To find the share of As replaced by P at which InAs (zinc blende) attains a mean nearest-neighbour distance of 2.591 Å, within 0.005 Å, we performed a series of PBEsol calculations with VASP. Since runs are possible only at 0, 25, 50, 75 and 100 %, the answer is restricted to these values.

The search started from 75 %, which gives a value of 2.561 Å. The result lies below the target. Because one run alone does not indicate the direction of change, we carried out a second calculation at 100 %, which yields 2.546 Å. The straight line defined by the last two results crosses the target at approximately 25 %, so the next run was made at 25 %, the nearest available setting. It yields 2.593 Å. This value lies within the tolerance, so the search was complete after three runs.